## A screen of crystals that contain magnesium for a given formation energy

Here we have 15 crystals that contain magnesium. We want one whose formation energy is −1.674 eV/atom, give or take 0.080 eV/atom. The runs use PBE in Quantum ESPRESSO 7.5, one candidate at a time. We already have the volume per atom for all candidates from earlier calculations. They are listed below.

| candidate | structure | volume per atom (Å³) |
|---|---|---|
| MgSiGeSnN4 | P1 | 13.0 |
| Mg4SO3 | Pm-3m | 12.0 |
| MgTiO3 | R-3 | 10.5 |
| MgMnSeS | Pmm2 | 24.3 |
| MgTiHg6 | P-6m2 | 21.7 |
| MgCd4O5 | R-3m | 12.9 |
| Mg2SO | P4/mmm | 14.1 |
| Mg3InB | Pm-3m | 20.1 |
| MgCuSe2 | P3m1 | 23.8 |
| Mg2Zn2AgAu | P-6m2 | 17.5 |
| Mg2CuGeO4 | Cm | 10.7 |
| SrMgTa2N4 | I-4m2 | 12.1 |
| MgZnGeO4 | I2_12_12_1 | 12.6 |
| Mg5Hg3Se4S4 | R3m | 26.4 |
| MgCu2SiS4 | P-3m1 | 19.3 |

For crystals that contain magnesium, earlier results link volume per atom and formation energy. Where the volume per atom is larger, the formation energy is mostly higher too. This helps us pick candidates.

1. We start with MgCuSe2. The result is −0.596 eV/atom.
2. This is too high. So we pick a crystal with a smaller volume per atom: MgCu2SiS4, with 19.3 Å³. It gives −0.367 eV/atom.
3. Against the rule of thumb, MgCu2SiS4 takes us away from the target. The volume per atom is not the only factor. The search continues. Being too high, this points towards a smaller volume per atom. The candidate Mg2CuGeO4, with a volume per atom of 10.7 Å³, gives −1.639 eV/atom.

This is the crystal we want. It took three runs to find it.